**A search through crystals that contain nickel for a given shear modulus**

There are 14 crystals that contain nickel to choose from. We look for one with a shear modulus of 43 GPa, within 3 GPa. The shear modulus is calculated with PET-OMat-S in UPET 0.3.1, one candidate at a time.

The table below lists the volume per atom of each candidate from earlier calculations.

| candidate | volume per atom (Å³) |
|---|---|
| In2NiCu4Ag (Pm) | 14.8 |
| Al3NiCuIr (P4mm) | 13.0 |
| TiNbAl3NiRu4 (Amm2) | 14.1 |
| CoNiPt6Si8 (Cm) | 14.5 |
| Ta6AlNi (Pm-3) | 17.0 |
| MnFe2Co3Ni6 (Pmm2) | 11.1 |
| NiPt3Si4 (Cm) | 14.5 |
| FeNi2 (I4/mmm) | 11.0 |
| Ni2RuSi6 (Immm) | 13.9 |
| Co2NiCuPt2 (Pmm2) | 12.8 |
| Co2Ni5 (Immm) | 10.8 |
| FeCoNiPt (Imm2) | 12.4 |
| V2NiPtSi4 (Pm) | 13.9 |
| InNiAgPd (P3m1) | 16.7 |

Among crystals that contain nickel, a larger volume per atom mostly goes with a lower shear modulus. This is known from earlier results. It guides the choice of candidates. The first candidate is MnFe2Co3Ni6. Its shear modulus comes out as 88 GPa. The last result is too high. We therefore try In2NiCu4Ag, whose volume per atom of 14.8 Å³ is larger. This gives 29 GPa. The result is below the target. The next candidate should have a smaller volume per atom. We take Ni2RuSi6, whose volume per atom is 13.9 Å³. It gives 45 GPa. The value agrees with 43 GPa within the tolerance. So this crystal is the one we wanted.